Calculations with HSEsol in the unnamed plane-wave code, performed for one candidate at a time, were used to find which of 10 crystals of four elements has a band gap of 4.25 eV, within 0.20 eV. Prior to these calculations, all structures were relaxed with PBEsol.

The mean atomic mass of each candidate is already known and listed below.

```
candidate   structure  mean atomic mass (u)
GaInBiAs          R3m                117.11
InGeSbTe4       I-4m2                117.09
Sr2HfTiO6        I4/m                 49.76
ZrHfSi2O8        C222                 37.82
La2ScAlO6      P4/mmm                 44.58
Al4SbAsP2         R3m                 45.82
GaCu2BiSe4        I-4                 90.21
Ba2ScTaO6      P4/mmm                 59.66
AlSb4As3P2      I-4m2                 80.07
TaNbVN3          Amm2                 61.14
```

The choice of the next candidate was based on earlier results for crystals of four elements, in which a higher mean atomic mass mostly accompanies a smaller band gap. We began with TaNbVN3, whose band gap comes out as 0.00 eV. The result falls short of the target. Moving to a lower mean atomic mass, we calculated ZrHfSi2O8 (37.82 u) and obtained 5.24 eV. Following the linear estimate of about 42.23 u for the mean atomic mass, the next candidate was La2ScAlO6 (44.58 u), which yields 4.28 eV. Since its value matches the target of 4.25 eV within the tolerance, this crystal is the one that was looked for.